At which biaxial strain in the (0001) plane does the band gap of Al3GaInN5 (R3m) reach 1.354 eV, within 0.005 eV? PW91 calculations in SIESTA answer this. Before these calculations, PBE relaxes the crystal structures. Only -2, -1, 0, +1 and +2 % are available as settings for the runs.

The search begins at 0 %, which gives 1.321 eV. The result lies below the target. To find the direction, we run at +1 %, which yields 1.351 eV. This matches the target 1.354 eV within the tolerance, so no further run is needed. The search uses two runs.